**Finding the pressure that gives Ca3HfTiO7 (I4mm) a set density**

Find, with r2SCAN in VASP, the pressure that gives Ca3HfTiO7 (I4mm) a density of 5.016 g/cm³ within 0.020 g/cm³. Runs are possible only at 0, 4, 8, 12 and 16 GPa.

A first run at 0 GPa yields 4.885 g/cm³. Pressure raises the density. With the value too low, the search moves to 4 GPa, which gives 5.005 g/cm³. The target of 5.016 g/cm³ is met within the tolerance, and the search stops here.